**Tuning the biaxial strain in the (0001) plane to reach a chosen volume per atom for Al2GaIn3Cu6O12 (P-31m)**

The exercise asked at which biaxial strain in the (0001) plane the volume per atom of Al2GaIn3Cu6O12 (P-31m) reached 12.16 Å³, within 0.03 Å³. Calculations with PBE in Quantum ESPRESSO were used to answer it. Only -1, 0, +1 and +2 % were open to calculation, so the answer had to be chosen from among these values.

The first run, at 0 %, gave 12.34 Å³. The result so far was too high. Since stretching a crystal usually gives it more volume, the next run used -1 %, which gave 12.17 Å³. This was within the tolerance of the target, and the search ended after two runs.